**Searching crystals of space group Pmmm that contain platinum for a target maximum zone-centre phonon frequency without LO shift**

Using EAM in LAMMPS 22 Jul 2025, we work through 12 crystals of space group Pmmm that contain platinum, one at a time, in search of a maximum zone-centre phonon frequency without LO shift of 264 cm⁻¹ within 3 cm⁻¹.

Earlier calculations give the bulk modulus of each candidate, as the following table lists.

```
candidate    bulk modulus (GPa)
NiPdPt2                   248.2
Co2PdPt                   222.3
Fe2CoPt                   169.6
Fe5Ni4Pt                  148.7
FeCo2Pt                   179.1
CoNiPt2                   223.7
Fe2CoNi2Pt3               193.5
Fe6Co5Pt                  203.9
Fe2NiPt                   166.8
FeNi2Pt                   187.9
FePdPt2                   255.1
Fe3Co3Pt2                 176.7
```

Earlier results for crystals of space group Pmmm that contain platinum show that those with a higher bulk modulus mostly have a lower maximum zone-centre phonon frequency without LO shift. This guides the choice of candidates. We begin with Fe2CoPt, which gives 281 cm⁻¹. The result is too high. A higher bulk modulus points to Fe2CoNi2Pt3, with 193.5 GPa, and the calculation gives 265 cm⁻¹. With this value within the tolerance, the search has found its crystal after two runs.